**Among crystals that contain indium: finding a crystal with a given longitudinal speed of sound**

Among 10 crystals that contain indium, we looked for one with a longitudinal speed of sound of 4.5 km/s, within 0.1 km/s. The longitudinal speed of sound was calculated with SG4 in VASP 6.6.1, candidate by candidate.

The volume per atom of every candidate was already known from earlier calculations. Here they are.

```
candidate     structure  volume per atom (Å³)
InCu2BSe4           I-4                20.087
AlIn3O4            Amm2                16.733
Ga2In5Sb7           R3m                32.809
InAs        zinc blende                28.150
Ga2In5As7           R3m                26.559
In2SbAs           P-4m2                31.268
Ga3InSb4          P-43m                29.913
In2SbAs          Pmn2_1                31.215
In4GeSb2Te        I-42m                33.355
In2SbAs            Pmm2                31.215
```

For crystals that contain indium, earlier data linked volume per atom and longitudinal speed of sound. A larger volume per atom mostly came with a lower longitudinal speed of sound. That guided which candidate we tried.

First came In4GeSb2Te. Its longitudinal speed of sound was 3.5 km/s.

The result was below the target. We chose InCu2BSe4, whose volume per atom was smaller at 20.087 Å³. It gave 4.5 km/s.

That result lay within the tolerance. This was the crystal looked for, found after two runs.